Using PBE in VASP, I searched for the pressure at which the calculated lattice parameter a of TaNb4CN4 (Amm2) equals 2.8594 Å to within 0.0010 Å. Calculations can be carried out only at the following settings: 0, 4, 8 and 12 GPa.

The initial calculation at 0 GPa resulted in 2.8789 Å. It is known that pressure usually shortens the lattice parameters. As my value so far was too high, I moved to 8 GPa, where the calculation gave 2.8590 Å. With this value inside the tolerance, I stopped the search after two runs in total. Between the computed settings, 2.8594 Å would be reached exactly at approximately 7.84 GPa.